**Search over strain along [0001] under uniaxial stress for a chosen transverse strain of ZnHgSe2 (P3m1)**

I search for the strain along [0001] under uniaxial stress that gives ZnHgSe2 (P3m1) a transverse strain of −0.27 % (tolerance 0.05 %), calculating with Stillinger-Weber in LAMMPS. My calculations are restricted to -2, -1, +1 and +2 %, so the answer has to come from those runs.

At −2 % the first run gives 0.54 %. The value so far is too high. Since a crystal that is stretched in one direction usually shrinks across it, I moved to −1 %, which gives 0.26 %. A straight line through the last two runs reaches the target at about +0.9 %. The nearest available setting is +1 %, which gives −0.26 %. The result matches the target of −0.27 % closely enough, so I end the search.